The question is this. At what biaxial strain in the (0001) plane does the mean nearest-neighbour distance of ZnCdO2 (P3m1) reach 2.0540 Å, within 0.0008 Å? We answer it with PBE calculations in GPAW 26.7.0. Calculations can be run at 0, +0.75, +1.5 and +2.25 %, and at no other setting.

At 0 %, the starting point, the value is 2.0442 Å. So far the value is too low. Since stretching a crystal usually moves its atoms apart, the search moves to +0.75 %. The result is 2.0482 Å.

A linear estimate from the last two points puts the target near +1.84 %. We run at +1.5 %, the closest setting on offer, and get 2.0524 Å. Closer, but not there yet. Going further, to +2.25 %, gives 2.0564 Å. The search ends without a match. Results for the neighbouring settings +1.5 % and +2.25 % bracket 2.0540 Å, but neither is close enough. We keep +1.5 %, which gives 2.0524 Å. A straight line between them meets the target near +1.80 %.